**Selecting among crystals that contain tantalum by band gap**

Using G0W0@LDA in ABINIT, we calculate the band gap of 10 crystals that contain tantalum one by one until a value of 2.9 eV, within 0.1 eV, is found. Prior to these calculations, the structures were relaxed with PBE. The mean atomic mass of each candidate is already known and is listed below.

| candidate | structure | mean atomic mass (u) |
|---|---|---|
| LiTaO3 | cubic perovskite | 47.18 |
| KTaO3 | Amm2 | 53.61 |
| RbTaO3 | Amm2 | 62.88 |
| TaAgO3 | cubic perovskite | 67.36 |
| YTaO4 | P-4m2 | 55.64 |
| ScTaO4 | P-4m2 | 48.32 |
| TaMnAlRh | F-43m | 91.44 |
| TaAlO4 | Cmmm | 45.32 |
| NaTaO3 | cubic perovskite | 50.39 |
| TaFeSb | half-Heusler | 119.52 |

Earlier results for crystals that contain tantalum link a higher mean atomic mass to a smaller band gap in most cases, and the candidates are chosen accordingly.

The first candidate is KTaO3, with a calculated band gap of 3.6 eV. To lower the result, we select RbTaO3, with a higher mean atomic mass of 62.88 u. Its value is 4.0 eV. With RbTaO3, the result departs further from the target, contrary to expectation. Factors other than the mean atomic mass therefore matter, and we continue. Being above the target, the result calls for a higher mean atomic mass. The next candidate, TaMnAlRh at 91.44 u, gives 0.2 eV. The linear estimate from the last two results places the target near a mean atomic mass of 71.15 u. The closest remaining candidate is TaAgO3, at 67.36 u, which yields 2.8 eV. This crystal is therefore the one sought, found after four runs.